Goal: find the thickness of a film with (010) faces at which AlBN2 (Pmc2_1) has a minimum direct gap of 2.208 eV, give or take 0.005 eV. Method: PBE in the unnamed plane-wave code. The runs are limited to the following settings: 5, 10.1, 15.1 and 20.1 Å.

Starting at 5 Å gives 2.716 eV. First run: an extreme setting, and the value is too high. There is nothing further out in that direction, so the search moves the other way. 15.1 Å gives 2.198 eV. Since the target falls between 5 Å and 15.1 Å, I tried 10.1 Å in between and got 2.211 eV. That meets the target of 2.208 eV within the tolerance. The search is finished.